Pressure required for a target mean nearest-neighbour distance of ZrTaWN3 (P3m1)

Calculations with PBEsol in GPAW determine the pressure at which the mean nearest-neighbour distance of ZrTaWN3 (P3m1) comes to 2.1651 Å, within 0.0020 Å. The choice of setting is restricted to 0, 5, 10 and 20 GPa.

Starting at 0 GPa gives 2.1759 Å. So far the value is too high, and pressure usually brings the atoms closer together. This points to 10 GPa, which gives 2.1566 Å. A straight line through the last two runs reaches the target at about 5.6 GPa. The nearest available setting, 5 GPa, gives 2.1661 Å. This meets the target within the tolerance, and no further runs are needed.